### Which of the crystals of space group P-42_1m has the required formation energy

The problem is to find which of 10 crystals of space group P-42_1m has a formation energy of −2.2958 eV/atom, within 0.0900 eV/atom. The formation energy is calculated with r2SCAN in GPAW, for one candidate at a time. For all candidates, the mean atomic mass is known in advance. The values are as follows.

| candidate | mean atomic mass (u) |
|---|---|
| Sr2CdSi2O7 | 37.98 |
| VSnO4 | 38.94 |
| WO3 | 57.96 |
| Ag3Se2 | 96.31 |
| YAgTe2 | 112.99 |
| Cu3Se2 | 69.72 |
| WSe3 | 105.19 |
| IrRuO4 | 59.55 |
| SnSiO4 | 35.13 |
| Au3Se2 | 149.77 |

For crystals of space group P-42_1m, earlier results indicate that the formation energy is mostly higher where the mean atomic mass is higher. The choice of candidate is guided accordingly. We begin with VSnO4, for which the calculation gives −2.2037 eV/atom. The value lies above the target, which points to a crystal with a lower mean atomic mass. For SnSiO4, with 35.13 u, the result is −2.2332 eV/atom. This meets the requirement, and the search is complete after two runs.